Using PBE+D3(BJ) in GPAW, I searched for the number of layers at which the minimum direct gap of GaSe (P6_3/mmc) equals 1.200 eV, within a tolerance of 0.050 eV. Only the settings 1, 2, 3 and 4 layers can be run, and no values in between.

A first run at 2 layers gave a value of 1.581 eV. This value is too high. As one run does not show which way to go, I tried 1 layer next, which gave 2.163 eV. The direction was wrong. A run on the other side, at 3 layers, gave 1.315 eV. This was a step in the right direction but not a sufficient one, so I went on to 4 layers. It gave 1.173 eV. With this result the target is met within the tolerance, after four runs.